# Finding the pressure at which MgZr2Hf (Pmm2) reaches a target change in volume per atom

For MgZr2Hf (Pmm2), which pressure brings the change in volume per atom to −5.447 %, within 0.400 %? We calculate it with PBEsol, using VASP. The available runs are at 2, 4, 6 and 8 GPa only.

The first run, at 6 GPa, gives −6.231 %.

That is too low. One run does not tell us which way to go, so we try 4 GPa next and get −4.363 %.

So the search ends without a match. 4 GPa and 6 GPa are adjacent settings that bracket −5.447 %, but neither is close enough. Of the two, 6 GPa is closer, giving −6.231 %. A linear estimate puts the crossing at about 5.2 GPa.